## The minimum direct gap of crystals that contain tin and a search for a target value

Which of 10 crystals that contain tin has a minimum direct gap of 1.366 eV, within 0.040 eV? I calculate the minimum direct gap with LDA in GPAW, one candidate at a time. Before these calculations, I relaxed the crystal structures with r2SCAN+D3(BJ).

For every candidate I already know the mean atomic mass, as the following table shows.

| candidate | structure | mean atomic mass (u) |
|---|---|---|
| SnS2 | P6_3mc | 60.9 |
| SnBiPS6 | R3 | 61.2 |
| Sn5Se7S3 | P3m1 | 82.8 |
| SnSeS | Cm | 76.6 |
| Sn4Se7S | Cm | 88.3 |
| HfSn2SeS5 | P3m1 | 72.8 |
| SnSeS | C2/m | 76.6 |
| HgSnSe2 | R3m | 119.3 |
| W2SnSe2S4 | Cm | 85.8 |
| ZnSn5O6 | Pm | 62.9 |

I choose the next candidate using a trend from earlier results: in crystals that contain tin, a higher mean atomic mass mostly comes with a smaller minimum direct gap. I begin the search with SnBiPS6 and obtain a minimum direct gap of 0.756 eV. To bring the value up, I go to a crystal with a lower mean atomic mass: SnS2 (60.9 u). It gives 1.369 eV. This crystal meets the requirement, so no further candidates need to be checked.